Which pressure gives Ru2SnPbO6 (P4/mmm) the wanted volume per atom

The task was to set the pressure so that Ru2SnPbO6 (P4/mmm) had a volume per atom of 11.66 Å³, within 0.02 Å³. Calculations with PBEsol in SIESTA answered it. Runs were possible only at 0, 2, 4 and 8 GPa.

A first run at 0 GPa came out at 12.10 Å³. We had a value that was too high. The physics was clear: pressure lowers the volume per atom. So 4 GPa came next. Its result was 11.88 Å³.

We drew a straight line through the last two results. It hit the target near 8.0 GPa. We ran the closest setting, 8 GPa, and got 11.67 Å³. This lay within the tolerance of the target, so we stopped.

Here is the full record of runs, from first to last.

| pressure (GPa) | volume per atom (Å³) |
|---|---|
| 0 | 12.10 |
| 4 | 11.88 |
| 8 | 11.67 |